The task is to find, among 12 films that contain yttrium, a crystal with a surface energy of 0.80 J/m², to within 0.03 J/m². Each candidate is calculated separately with PBE in VASP.

We start from values found in earlier calculations. The following table gives the mean nearest-neighbour distance for each candidate.

\begin{tabular}{lrrr}
\hline
candidate & crystal structure & film & mean nearest-neighbour distance (Å) \\
\hline
YSc2N3(010) & Immm & 7.0 Å & 2.262 \\
LaYSb2(11-20) & R-3m & 4.5 Å & 3.009 \\
YTlGe(010) & Cmcm & 20.7 Å & 2.979 \\
YScN2(010) & C2/m & 6.7 Å & 2.131 \\
YCuTeO(11-20) & P3m1 & 8.0 Å & 2.276 \\
YN(001) & rock salt & 4.9 Å & 2.267 \\
YTaO4(010) & C2/c & 5.5 Å & 1.926 \\
LiYAlSi2(100) & Imm2 & 4.0 Å & 2.564 \\
LaY(10-10) & R-3m & 5.3 Å & 3.402 \\
YS(001) & rock salt & 16.6 Å & 2.699 \\
Y2Si2O7(110) & C2/m & 10.8 Å & 1.749 \\
Ba2YTaO6(110) & Fm-3m & 12.0 Å & 2.168 \\
\hline
\end{tabular}

In earlier results for films that contain yttrium, crystals with a larger mean nearest-neighbour distance mostly show a lower surface energy. The choice of candidate follows this trend. The search opens with YTlGe(010), whose surface energy turns out to be 0.85 J/m². That is too high, so next we pick a crystal with a larger mean nearest-neighbour distance: LaYSb2(11-20), at 3.009 Å. It gives 0.81 J/m². That is close enough to 0.80 J/m², and the search ends with this crystal.